So, for RbBiF6 (R-3): which pressure brings its volume per atom to 16.52 Å³, to within 0.10 Å³? We'll work it out with r2SCAN, using the unnamed plane-wave code. Keep in mind that the choices are 0, 0.3, 0.7, 1.5, 3, 5 and 7.5 GPa. We can't do a run at any other setting.

The first run, at 0.7 GPa, gives 16.15 Å³. So far the result is too low. The physics helps here: pressure lowers the volume per atom. Following that, we pick 0 GPa, which comes out at 16.73 Å³. If you draw a straight line through the last two points, it reaches the target near 0.25 GPa. So we go to 0.3 GPa, the closest available, and get 16.46 Å³. This result meets the target within the tolerance, and with three runs made, we're finished.